The aim here is to find the biaxial strain in the (001) plane at which Si3Ge2 (C2/m) has a volume per atom of 20.8 Å³, give or take 0.1 Å³, using calculations with r2SCAN in VASP. Any answer has to come from a short list, since runs are available at -2, -1, 0, +1 and +2 % and nowhere in between.

The first run, at 0 %, gives 21.1 Å³.

At this point the value is too high. It is well established that stretching a crystal usually gives it more volume, so -2 % is the sensible next step. It gives 20.5 Å³.

On a straight line through the last two points, the target falls at about -1.0 %. The closest setting we can use is -1 %, and it yields 20.8 Å³.

That is within the tolerance, so the search stops here.

The table below lists every calculation described above, in the order in which it was carried out.

| strain (%) | volume per atom (Å³) |
|---|---|
| 0 | 21.1 |
| -2 | 20.5 |
| -1 | 20.8 |